Locating a target volume per atom within crystals that contain scandium

From a set of 11 crystals that contain scandium, a crystal with a volume per atom of 10.704 Å³, within 0.600 Å³, is to be found by successive PBE calculations with the unnamed code.

The table below lists the previously known mean atomic mass of each candidate.

| candidate | structure | mean atomic mass (u) |
|---|---|---|
| Ba2ScTaO6 | P4/mmm | 60 |
| Sc2Al4GaInO12 | P-1 | 29 |
| Sc2SeO2 | I4/mmm | 40 |
| Y2Sc3AlN6 | C2/m | 35 |
| ScTaFeCo | P4mm | 85 |
| LuScAl2O6 | P-3m1 | 37 |
| Sc2GeTe3Se | Imm2 | 89 |
| Sc2Ni2I3N3 | P-6m2 | 63 |
| Ba2ScNbO6 | P4/mmm | 51 |
| LuSc7Te | P-6 | 69 |
| ScHfCu2 | P4/mmm | 88 |

Earlier results for crystals that contain scandium show that a higher mean atomic mass mostly goes with a larger volume per atom, and this trend is used to guide the choice of candidates.

The search begins with Sc2Ni2I3N3, for which a volume per atom of 19.210 Å³ is calculated.

As the result is too high, Sc2Al4GaInO12 is calculated next, its mean atomic mass of 29 u being lower. It yields 10.760 Å³.

The target of 10.704 Å³ is thus met by this crystal, and no further candidates were examined.